The question here is simple: which biaxial strain in the (0001) plane gives Mg4TeSe3 (R3m) a volume per atom of 28.416 Å³, to within 0.070 Å³? We answer it step by step with SevenNet-0 calculations in SevenNet 0.13.0. You cannot pick any setting you like, though. A run can be carried out at -3, -2, -1 and 0 % only.

A first run at −2 % returns 27.884 Å³.

So far the value is too low. Since stretching a crystal usually gives it more volume, the next setting to try is 0 %, which gives 28.623 Å³.

The last two runs define a straight line, which crosses the target near −0.6 %. The closest setting on offer is −1 %. It gives 28.254 Å³.

No setting meets the tolerance. The target of 28.416 Å³ falls between the results for −1 % and 0 %, which are next to each other in the list of settings. Of these, −1 % comes closest, giving 28.254 Å³. Drawing a straight line between the two results suggests the target would be reached at roughly −0.6 %.